This section describes a search for the biaxial strain in the (001) plane that brings the minimum direct gap of In2SiGeO7 (Cm) to 4.07 eV, within 0.04 eV. All runs use G0W0@PBE in VASP. The crystal structures used in these calculations had previously been relaxed with r2SCAN. Runs can be carried out at -1.5, 0, +1.5 and +3 % only.

The search begins at 0 %, where the result is 4.36 eV.

As the value is too high and its dependence on the setting is not yet known, the next run is made at +3 %, with the result 3.99 eV.

With the target bracketed by 0 % and +3 %, the setting +1.5 % between them is chosen next. The result is 4.18 eV.

Since +1.5 % and +3 % are neighbours and their results fall on either side of 4.07 eV without meeting the tolerance, no further setting remains to be tried. Of the two, +3 % comes closest, with 3.99 eV. Interpolating linearly gives an estimate of about +2.4 %.

The following table records every run described above, in the order of execution.

| strain (%) | minimum direct gap (eV) |
|---|---|
| 0 | 4.36 |
| 3 | 3.99 |
| 1.5 | 4.18 |